Which of 11 crystals of space group I-4 has a band gap of 1.331 eV, within 0.060 eV? We answer this by calculating the band gap of one candidate after another with TASK in VASP 6.6.1. Structural relaxation had been carried out with PBEsol before the present calculations.

The candidates and their known mean atomic mass are as follows.

```
candidate	mean atomic mass (u)
Be2GeSnP4	41.66
GaInCdTe4	115.34
LiGaHg2Te4	123.53
GaAgHg2Te4	136.15
GaInHgTe4	127.93
GaCuHg2Te4	130.61
CaGaInTe4	105.00
MgGaInTe4	102.75
GaAuHg2Te4	147.28
MnGaInTe4	107.13
ZnBeGeSnP4	48.70
```

Earlier results for crystals of space group I-4 show that those with a higher mean atomic mass mostly have a smaller band gap. This guides the choice of candidates. The calculation begins with GaAgHg2Te4 and yields 0.381 eV. To raise the result, we select MgGaInTe4, with a lower mean atomic mass of 102.75 u. Its value is 1.971 eV. Drawing a straight line through the last two points gives a mean atomic mass of about 116.19 u for the target. GaInCdTe4, with 115.34 u, is the nearest of those left and gives 1.861 eV. The value is too high. We therefore turn to GaCuHg2Te4, whose mean atomic mass is higher at 130.61 u, and obtain 0.368 eV. A straight line through the last two results puts the target at a mean atomic mass of about 120.76 u. Of the remaining candidates, LiGaHg2Te4 comes nearest (123.53 u), and it gives 1.347 eV. This crystal meets the target, and no further candidates are examined.